Take TiN (rock salt). Which strain along [001] under uniaxial stress gives it a uniaxial stress of 11.7 GPa, to within 1.0 GPa? We'll find out by running PBEsol in the unnamed plane-wave code. The choices are -2, -1, +1 and +2 %. Those are the only settings we can run.

We start at -2 %. That gives -13.9 GPa. Right now we are too low. Here is the physics: more stretching needs more tensile stress. That points to -1 %. The result is -6.6 GPa. We're closer, but not there yet. Keep going, to +2 %. That gives 11.1 GPa. Close enough to 11.7 GPa. We can stop.